Out of 14 crystals that contain nitrogen, the aim was to find one with a maximum atomic spin moment of 2.140 μB, allowing 0.060 μB. Candidates were calculated one after another with PBEsol in Quantum ESPRESSO. Before these calculations, the crystal structures had been relaxed with PBE. From earlier calculations, the density of states near the Fermi level was available for all candidates, as shown here.

| candidate | structure | DOS within 0.2 eV of the Fermi level (states/eV per atom) |
|---|---|---|
| Nb2CrN3 | I4/mmm | 0.49 |
| HfCrCN | P4/mmm | 0.46 |
| Zr2CrN3 | I4/mmm | 0.32 |
| Zr2HfVN4 | P4mm | 0.53 |
| CrRuN2 | P3m1 | 0.44 |
| CrFeCN | P3m1 | 0.70 |
| CrWN2 | P3m1 | 0.46 |
| HfV3N4 | Cmmm | 0.70 |
| HfVN2 | P4/mmm | 0.74 |
| Cr6PdRuN2 | P4/mmm | 1.09 |
| Zr2HfCrN4 | R3m | 0.27 |
| HfCrN2 | P4/mmm | 0.35 |
| HfCr2CN2 | P3m1 | 0.55 |
| Mn6Ga2CN | P4/mmm | 0.76 |

Earlier data on crystals that contain nitrogen showed a higher density of states near the Fermi level mostly paired with a smaller maximum atomic spin moment. The next candidate was chosen with this in mind. The first candidate was HfCrN2, whose maximum atomic spin moment came out as 2.468 μB. Since the last result was too high, a candidate with a higher density of states near the Fermi level was taken. For HfCrCN (0.46 states/eV per atom), 2.093 μB was obtained. With the value inside the tolerance around the target of 2.140 μB, this crystal was the answer, found after two runs.